### Sifting through films with (100) faces that contain phosphorus in pursuit of a given ionisation energy

Here the search runs over 15 films with (100) faces that contain phosphorus: the aim is an ionisation energy of 5.0 eV, within 0.1 eV, and each candidate is calculated on its own with PBEsol in Quantum ESPRESSO. The band gap of every candidate is known from earlier calculations and is listed here.

| candidate | crystal structure | film | band gap (eV) |
|---|---|---|---|
| Al6SbAsP4(100) | – | 8 Å, Sb at the surface | 1.11 |
| GaIn4P5(100) | Imm2 | 6.1 Å | 0.53 |
| In5SbAs2P2(100) | I-4m2 | 8.6 Å | 0.67 |
| Al2Ga2P3Cl3(100) | C2 | 5.1 Å | 1.23 |
| AlIn4SbP4(100) | I-4 | 18.7 Å | 1.00 |
| Ga5SbAs2P2(100) | I-4m2 | 4.0 Å | 0.75 |
| AlPS4(100) | I-4 | 5.5 Å | 2.78 |
| AlGa2P3(100) | C2 | 17.3 Å | 1.02 |
| AlPO4(100) | I-4 | 5.1 Å | 5.72 |
| In5SbP4(100) | I-4m2 | 8.5 Å | 0.72 |
| Ga5As4P(100) | Imm2 | 7.9 Å | 0.98 |
| Ga2PN(100) | Pmn2_1 | 7.0 Å | 1.90 |
| NaLaCd4P4(100) | P2/m | 14.0 Å | 0.90 |
| LiZnPS4(100) | I-4 | 11.4 Å | 2.55 |
| Al2InAsP2(100) | Imm2 | 6.0 Å | 0.44 |

The choice is guided by what earlier results show for films with (100) faces that contain phosphorus: those with a larger band gap mostly also have a higher ionisation energy.

For LiZnPS4(100), the first crystal calculated, the ionisation energy is 6.3 eV. Since the value is above the target, a crystal with a smaller band gap comes next. Ga5SbAs2P2(100), whose band gap is 0.75 eV, yields 4.6 eV. A linear estimate from the two latest results places the target at about 1.17 eV in band gap. Al6SbAsP4(100), at 1.11 eV, is the closest remaining candidate, giving 5.5 eV. Joining the last two results with a straight line gives a band gap of about 0.91 eV for the target, and among the remaining crystals NaLaCd4P4(100) (0.90 eV) lies nearest. Its result is 4.3 eV. Since the value is below the target, a crystal with a larger band gap comes next. AlGa2P3(100), whose band gap is 1.02 eV, yields 5.4 eV. Too high, so we turn to a smaller band gap, choosing Ga5As4P(100) (0.98 eV), which gives 5.0 eV. This crystal is the one the search set out to find.